Calculations with MACE-MPA-0 in MACE 0.3.16 were made, one candidate at a time, to find which of 15 crystals of space group R-3c had an elastic constant C11 of 287.3 GPa within 10.0 GPa.

Each candidate's mean nearest-neighbour distance, known from previous calculations, is shown in the table below.

| candidate | mean nearest-neighbour distance (Å) |
|---|---|
| ZrHgS3 | 2.5228 |
| GaBO3 | 1.5144 |
| AlGaS3 | 2.2740 |
| Cu5W | 2.5779 |
| V2O3 | 2.0145 |
| Ni2O3 | 1.9353 |
| Al2O3 | 1.8726 |
| AlInSe3 | 2.5812 |
| Al5Co | 2.7119 |
| ZnSe3C | 2.0382 |
| Al5Cu | 2.7675 |
| TaCu5 | 2.5873 |
| VBO3 | 1.5226 |
| Zr3C | 2.2967 |
| ScBO3 | 1.5390 |

Previous results for crystals of space group R-3c indicated that the elastic constant C11 mostly fell as the mean nearest-neighbour distance rose, those with a larger mean nearest-neighbour distance having a lower elastic constant C11. The search followed this. First, Zr3C was calculated: 175.3 GPa. Being too low, the result pointed to a smaller mean nearest-neighbour distance. Al2O3 (1.8726 Å) was calculated next and gave 446.9 GPa. Drawing a straight line through the last two results gave a mean nearest-neighbour distance of about 2.1218 Å. ZnSe3C, at 2.0382 Å, was closest among those left and gave 65.0 GPa. A straight line through the last two results put the target at a mean nearest-neighbour distance of about 1.9418 Å. Of the candidates left, Ni2O3 came nearest, at 1.9353 Å, and gave 322.6 GPa. By a straight line through the last two points, the target lay at a mean nearest-neighbour distance of about 1.9494 Å. Among the remaining candidates V2O3 was nearest (2.0145 Å) and gave 282.3 GPa. This one fell within the tolerance and was taken as the result of the search for 287.3 GPa.